At which pressure does Li2S (antifluorite) have a maximum zone-centre phonon frequency without LO shift of 374.57 cm⁻¹, within 8.00 cm⁻¹? Calculations with PBE in VASP 6.6.1 provide the answer. It is worth keeping in mind that the runs are limited to a fixed set of settings, namely 0, 5, 10, 15 and 20 GPa.

The search begins at 5 GPa, where the value is 421.52 cm⁻¹. Too high, then. To learn which way to go, a second run is made at 0 GPa, and it gives 371.06 cm⁻¹. The result therefore meets the target of 374.57 cm⁻¹ within the tolerance, and we end the search.